Finding the pressure that gives InAg2Au (Heusler) a target volume per atom

The aim was a volume per atom of 17.169 Å³ for InAg2Au (Heusler), to within 0.090 Å³, by adjusting the pressure. The calculations used MACE-MPA-0 in MACE 0.3.16. No settings other than 0, 3, 6 and 12 GPa can be used for the runs.

At 0 GPa, the calculation gives 18.983 Å³.
At this point the result is too high. It is known that pressure lowers the volume per atom, so the search moves to 6 GPa. This gives 17.889 Å³.
Drawing a straight line through the two most recent points puts the target near 9.9 GPa, so the next run is at 12 GPa, the closest setting available, and it yields 17.157 Å³.
With the result inside the tolerance, the search stops at this point.

The full set of runs, in the order in which they were carried out, is given below.

```
pressure (GPa)  volume per atom (Å³)
0                             18.983
6                             17.889
12                            17.157
```